**SrC2 (I4/mmm): setting the band gap by strain along [110] under uniaxial stress**

The goal is the strain along [110] under uniaxial stress at which SrC2 (I4/mmm) has a band gap of 2.006 eV, to within 0.006 eV. Runs use r2SCAN in VASP. Runs are only possible at the settings -2, -1, 0, +1 and +2 %.

Starting at −2 %, the result is 1.940 eV. −1 % is tried next and gives 1.974 eV. It was the only direction left, because the first run used an extreme setting and its value was too low.

From a linear estimate the target lies at about −0.1 %. Running at the nearest setting, 0 %, yields 2.006 eV. This is within the tolerance, so the search ends.